Searching among crystals of two elements for a chosen density

Among 9 crystals of two elements, the task is to identify a crystal whose density equals 5.1 g/cm³ within 0.2 g/cm³. Each candidate in turn is calculated with MS-PBEl in VASP 6.6.1. The table below lists the candidates together with their mean atomic mass, which is already known.

| candidate | structure | mean atomic mass (u) |
|---|---|---|
| V3Mo | Fm-3m | 62.19 |
| BAs | zinc blende | 42.87 |
| InNi3 | I4/mmm | 72.72 |
| In3Au2 | P-3m1 | 147.68 |
| SiO2 | Pa-3 | 20.03 |
| CrB2 | P6/mmm | 24.54 |
| ZrO2 | P4_2/nmc | 41.07 |
| TiW | Cmmm | 115.85 |
| MnTe | zinc blende | 91.27 |

Earlier results for crystals of two elements indicate that a higher mean atomic mass mostly goes together with a higher density. The choice of candidates was based on this.

The search begins with SiO2, for which the calculation gives 4.5 g/cm³.

As this is below the target, the next candidate is CrB2, whose mean atomic mass of 24.54 u is higher. Its calculation yields 5.2 g/cm³.

The result agrees with the target of 5.1 g/cm³ within the tolerance, and the search among the crystals ends here.